## Controlling the lattice parameter c of SrRuO3 (Cmcm) by pressure

Calculations with PET-OMAD-S in UPET 0.3.1 serve to find the pressure that brings the lattice parameter c of SrRuO3 (Cmcm) to 7.330 Å, to within 0.005 Å. Calculations are available only at 0, 5, 10 and 20 GPa, so the answer must be chosen from these settings.

The search begins at 0 GPa with a value of 7.429 Å. Because pressure usually shortens the lattice parameters, a value that is too high calls for a move to 10 GPa. That setting gives 7.361 Å. Moving on in the same direction to 20 GPa gives 7.329 Å, since the previous step had not gone far enough. The result is within the tolerance, which ends the search after three runs. Interpolation between the runs puts the exact value of 7.330 Å at about 19.69 GPa.